This page records a search for the strain along [100] under uniaxial stress that brings the volume per atom of ScAlIn4N6 (Cm) to 14.55 Å³ (tolerance 0.01 Å³), using PET-MAD-S 1.6 as implemented in UPET. Calculations are available only at -2, -1, 0, +1 and +2 %.

At 0 %, the initial calculation yields 14.44 Å³. So far the value is too low. It is known that stretching a crystal usually gives it more volume. The search therefore continues with +1 %, and the result is 14.50 Å³.

From a linear estimate based on the last two runs, about +1.8 % is expected to give the target. The calculation is therefore run at +2 % and returns 14.55 Å³. As this lies within the tolerance around the target value, 14.55 Å³, the search stops here after three runs.